The question is which pressure brings the product of resistivity and mean free path of Ag (fcc) to 8.28 ×10⁻¹⁶ Ω m², within 0.03 ×10⁻¹⁶ Ω m². Runs with r2SCAN in the unnamed plane-wave code are used to find it. Runs could be carried out at 0, 5, 10, 15 and 20 GPa and at no other setting.

Starting at 0 GPa, the calculation returns 8.49 ×10⁻¹⁶ Ω m². The first run was made at an extreme setting. Its result was too high. This left only the settings on one side as candidates. The next choice was 10 GPa, which gave 8.10 ×10⁻¹⁶ Ω m². A straight line through the last two runs reaches the target at about 5.4 GPa. The nearest available setting is 5 GPa, which gives 8.27 ×10⁻¹⁶ Ω m². This result lies within the tolerance, so the search ends here.